The aim of this series is to determine at which strain along [010] under uniaxial stress the volume per atom of SiGe2C (Pmm2) reaches 16.185 Å³, within 0.020 Å³. Calculations with PBE in the unnamed code are used to answer this. Only the settings -2, -1, 0, +1 and +2 % are open to calculation in the present work.

The initial run was made at 0 % and produced 16.341 Å³. The value obtained so far is too high. Since stretching a crystal usually gives it more volume, the next run was made at -2 %, which gives 16.177 Å³. The search is therefore complete, having required two runs in total. An interpolation between the runs indicates that a value of exactly 16.185 Å³ corresponds to roughly -1.90 %.